A value of the strain along [100] under uniaxial stress is looked for at which the band gap of Ti2Cr2CuAgS8 (Imm2) lies within 0.01 eV of 0.57 eV. The calculations are done in VASP with HSE06. Before these calculations, the crystal structures had been relaxed with r2SCAN. For this question, the settings at which runs can be carried out are 0, +1, +2 and +3 %, and no others.

A value of 0.42 eV is found in the first run, which is made at 0 %. A value that is too low was found at the first setting, which lies at the edge of the available range. All remaining candidates are on one side of it. +1 % is therefore chosen, and the result is 0.51 eV.

A linear estimate from the last two runs puts the target at about +1.7 %. Since the nearest setting that can be used is +2 %, the next run is made there. It gives 0.57 eV. The target is therefore met within the tolerance, and the search ends here after three runs.